Out of 15 crystals that contain gold we seek one whose bulk modulus is 135.3 GPa to within 7.0 GPa, computing the bulk modulus for one candidate at a time with r2SCAN in GPAW. For each candidate, the table lists the formation energy obtained in earlier calculations.

| candidate | structure | formation energy (eV/atom) |
|---|---|---|
| AgAu3 | Cu3Au type | -0.061 |
| AuPt | R-3m | 0.028 |
| NbAu3Te3Se | R3m | -0.341 |
| AlCd2AuTe4 | I-42m | -0.459 |
| GaAuTe2 | I-42d | -0.286 |
| Au2Bi | cubic Laves | 0.018 |
| ZnAu | CsCl type | -0.222 |
| AlAuTe2 | I-42d | -0.362 |
| MgAu | CsCl type | -0.622 |
| NaAuTe | P6_3/mmc | -0.619 |
| ScAuSn | half-Heusler | -0.872 |
| AuPt | WC type | 0.048 |
| Ga2Au | antifluorite | -0.249 |
| LuAuSn | half-Heusler | -0.897 |
| AuPt | CsCl type | 0.124 |

Among crystals that contain gold, a higher formation energy has mostly gone together with a higher bulk modulus in earlier results. The search uses this as a guide.

Candidate 1 is ScAuSn, giving 100.8 GPa. The value is too low. We move to a higher formation energy and take MgAu (-0.622 eV/atom), which gives 92.0 GPa. This runs against the rule of thumb: the result for MgAu lies further from the target. The formation energy is therefore not the only thing that matters, and the search proceeds. Because the last result falls short of the target, AlAuTe2 is taken next for its higher formation energy of -0.362 eV/atom. Its result is 55.9 GPa. AlAuTe2 takes the value further from the target, not closer, which shows that the formation energy is only part of the picture. The search carries on. Since the value is too low, the next crystal should have a higher formation energy. The choice is AuPt (R-3m), at 0.028 eV/atom, and it yields 208.2 GPa. A straight line through the last two results puts the target at a formation energy of about -0.159 eV/atom. Of the remaining candidates, ZnAu comes nearest (-0.222 eV/atom), and it gives 135.9 GPa. The result matches the target of 135.3 GPa within the tolerance, and this crystal is the one sought. The search ends after five runs.